## Search among crystals with the fcc structure for a wanted density of states near the Fermi level

Calculations with PBE+D3(BJ) in VASP were run one candidate at a time to find which of 11 crystals with the fcc structure had a density of states near the Fermi level of 0.724 states/eV per atom, within 0.040 states/eV per atom.

Before the search began, we collected the mean nearest-neighbour distance of each candidate from earlier calculations, as shown in the table.

| candidate | mean nearest-neighbour distance (Å) |
|---|---|
| Ca | 3.844 |
| Ag | 2.878 |
| Rb | 4.950 |
| Ba | 4.408 |
| Al | 2.815 |
| Sn | 3.359 |
| Cu | 2.523 |
| Cs | 5.389 |
| Cd | 3.114 |
| Tl | 3.461 |
| K | 4.603 |

Earlier results for crystals with the fcc structure showed that those with a larger mean nearest-neighbour distance mostly had a higher density of states near the Fermi level, and this guided the choice of candidates.

The search began with Cs. Its density of states near the Fermi level was calculated as 1.253 states/eV per atom. Because the last result was too high, K, with a smaller mean nearest-neighbour distance of 4.603 Å, was calculated next and gave 0.747 states/eV per atom. With this result close enough to 0.724 states/eV per atom, the search among the crystals was complete.